# Picking a candidate from crystals that contain aluminium with a given band gap

The question is which of 9 crystals that contain aluminium has a band gap of 4.507 eV, within 0.200 eV. The band gap is calculated with PBE in VASP 6.6.1, one candidate at a time. Previous calculations have already provided the mean nearest-neighbour distance of all candidates, as shown here:

| candidate | mean nearest-neighbour distance (Å) |
|---|---|
| AlGaIn3Sb5 (Pm) | 2.758 |
| Al2PtIr (P4/mmm) | 2.639 |
| AlGaAg2Se4 (I-4) | 2.492 |
| Al2GaInN4 (P1) | 1.949 |
| Y2Sc3AlN6 (Pmmm) | 2.265 |
| BaAl2B2O7 (R32) | 1.573 |
| Sc2AlGaO6 (R-3) | 1.964 |
| Ti3AlN4 (C2/m) | 2.064 |
| Al5Cu3Ag2 (C2/m) | 2.519 |

Looking at earlier results for crystals that contain aluminium, the ones with a larger mean nearest-neighbour distance mostly show a smaller band gap, so the mean nearest-neighbour distance serves as a guide in the choice. Starting with Al2PtIr, the result is 0.000 eV. We are below the target, so I chose BaAl2B2O7, which has a smaller mean nearest-neighbour distance (1.573 Å). The calculation gives 4.674 eV. So this crystal is the one, found after two runs.